The aim is to find the biaxial strain in the (001) plane at which ZrTiSi2 (Pmc2_1) has an in-plane stress of 6.135 GPa, within 0.700 GPa. Each run is a PBEsol calculation in VASP. The available settings are -2.4, -1.2, +1.2 and +2.4 %, and no others can be run.

Starting at −2.4 %, the calculation gives −7.100 GPa. The current result is too low, and more stretching needs more tensile stress. The search therefore continues with +1.2 %, which gives 3.280 GPa. A straight line through the last two points crosses the target at about +2.2 %. Of the available settings, +2.4 % is nearest. It gives 6.280 GPa. The target is met at +2.4 %, where the value is 6.280 GPa. The search needed three runs.